# Determination of the pressure required for a target lattice parameter c in IrO2 (rutile)

The lattice parameter c of IrO2 (rutile) was calculated with the unnamed code at the PBEsol level for several values of the pressure, until a value of 3.1513 Å was reached within 0.0005 Å. Only the settings 0, 1.5, 3 and 6 GPa could be sampled in the calculations.

The search was started at 0 GPa, where 3.1539 Å was found.

The value obtained so far was too high. Since pressure usually shortens the lattice parameters, the search moved to 3 GPa, which gave 3.1486 Å.

From a straight line through the two most recent points, the target is expected at about 1.5 GPa. The run at 1.5 GPa, the nearest available setting, yielded 3.1512 Å.

With this value, the target is reproduced within the tolerance, and the search was terminated.